This search looks for the pressure that gives ZnCdSeS (Pmm2) a volume per atom of 23.568 Å³. The tolerance is 0.030 Å³. Each run uses Stillinger-Weber in LAMMPS. Only 0, 0.5, 1 and 1.5 GPa can be used. Other settings are not available for runs.

A first calculation at 1 GPa gives 23.413 Å³.

The value so far is too low. It is known that pressure lowers the volume per atom. The next setting is therefore 0.5 GPa. It gives 23.579 Å³.

This is within the tolerance. The search ends.